At what number of layers does the minimum direct gap of SnPbO2 (P4/nmm) come to 1.985 eV within 0.010 eV? I determined this with r2SCAN calculations in VASP. The crystal structures were relaxed beforehand with rev-vdW-DF2, not with the method used here. The available runs cover 1, 2, 3 and 4 layers and nothing in between.

My first calculation is at 1 layer. It gives 3.013 eV. My first run used a setting at one end of the available range, and the value came out too high. That left only the settings on one side. I ran 2 layers next, and it gave 2.608 eV. Right direction, but not far enough. At 4 layers the result is 1.962 eV. The target sits between the values at 2 layers and 4 layers. At 3 layers, in between, I get 1.991 eV. This lies close enough to the target of 1.985 eV, and I stopped after four runs.